Finding the biaxial strain in the (0001) plane that gives Zn5Te3Se2 (R3m) the density we want

Our task is to find the biaxial strain in the (0001) plane at which Zn5Te3Se2 (R3m) has a density of 5.71 g/cm³, within 0.01 g/cm³. We shall do this by running PBEsol calculations in SIESTA 5.4.2. You cannot pick any setting you like, though. A run can be carried out at -3.6, -2.4, -1.2 and 0 % only.

The first run, at -1.2 %, gives 5.54 g/cm³.

With the value currently too low, we can use the fact that stretching a crystal usually lowers its density. This points us to -3.6 %, which gives 5.71 g/cm³.

That falls within the tolerance, and the search is complete.